Which of the films with (100) faces meets a target band gap

This search looks for a band gap of 2.54 eV, within 0.03 eV, among 11 films with (100) faces, calculating one candidate at a time with HSE06 in the unnamed code. From earlier calculations, the candidates have the following mean nearest-neighbour distances:

| candidate | crystal structure | film | mean nearest-neighbour distance (Å) |
|---|---|---|---|
| Al2CuAgTe4(100) | I-42m | 15.2 Å | 2.59 |
| Mg2CdSeS2(100) | Cmc2_1 | 6.2 Å | 2.42 |
| ZnAlNO(100) | Pca2_1 | 8.2 Å | 1.81 |
| Cu2SiS3(100) | Cmc2_1 | 10.8 Å | 2.16 |
| Ca2SnO4(100) | Pbam | 11.5 Å | 2.12 |
| Mg2InCuS4(100) | I-42m | 11.2 Å | 2.39 |
| Ba2Cu2O3(100) | C2/m | 19.4 Å | 1.99 |
| SrCu2SiS4(100) | I-42m | 6.1 Å | 2.29 |
| Zn4CdTe4Se(100) | Imm2 | 8.6 Å | 2.56 |
| Ag2SiSe3(100) | Cmc2_1 | 6.0 Å | 2.37 |
| Ag3PSe4(100) | Pmn2_1 | 7.8 Å | 2.36 |

Within films with (100) faces, earlier results indicate that the band gap is mostly smaller where the mean nearest-neighbour distance is larger. This guides which candidate comes next.

The search starts with Al2CuAgTe4(100), which gives 1.29 eV.

Since the result lies below the target, Ca2SnO4(100) comes next, with a smaller mean nearest-neighbour distance of 2.12 Å. Its value is 3.08 eV.

A straight line through the last two results puts the target at a mean nearest-neighbour distance of about 2.26 Å. Of the remaining candidates, SrCu2SiS4(100) comes nearest, at 2.29 Å, and gives 2.55 eV.

The search ends here. This crystal meets the target of 2.54 eV.